The biaxial strain in the (001) plane is sought at which the volume per atom of FeNi2O4 (spinel) comes to 9.07 Å³, to within 0.01 Å³. Runs use PET-OMAD-S with UPET. Calculations are available only at -0.8, 0, +0.8 and +1.6 %.

First run: 0 %, giving 9.10 Å³. The last result is too high. As stretching a crystal usually gives it more volume, the next candidate is -0.8 %, whose run gives 9.07 Å³. With this run the target of 9.07 Å³ is reached within the tolerance, after two runs in all.